### Dependence of the in-plane stress of Mg2AlCuSe4 (I-42m) on the biaxial strain in the (100) plane and choice of a working point

Target: an in-plane stress of -1.951 GPa for Mg2AlCuSe4 (I-42m), within 0.200 GPa, reached by adjusting the biaxial strain in the (100) plane. Method: PBEsol, in the unnamed plane-wave code. We can perform runs at -3, -1.5, +1.5 and +3 %, but at no other settings.

At -1.5 %, the starting point, the calculation gives -0.886 GPa. Because more stretching needs more tensile stress, a result that is too high tells us which side to search next. The protocol takes -3 % and obtains -1.840 GPa. This value satisfies the tolerance, so the protocol stops at this point.